Tuning the volume per atom of MnCrB8 (C2/m) by biaxial strain in the (001) plane

I wanted to find the biaxial strain in the (001) plane at which MnCrB8 (C2/m) had a volume per atom of 7.620 Å³, to within 0.008 Å³, and ran MACE-MPA-0 calculations in MACE to find it. I was limited to runs at 0, +0.5, +1 and +1.5 %, so no intermediate settings were tried.

I started at 0 %, which gave 7.463 Å³. With the result too low, I used the fact that stretching a crystal usually gives it more volume to pick the side of the next step. +1 % gave 7.565 Å³. The last two runs, joined by a straight line, pointed to about +1.54 %. The closest setting I could use was +1.5 %, and it gave 7.616 Å³. Since that was close enough to 7.620 Å³, no further runs were needed.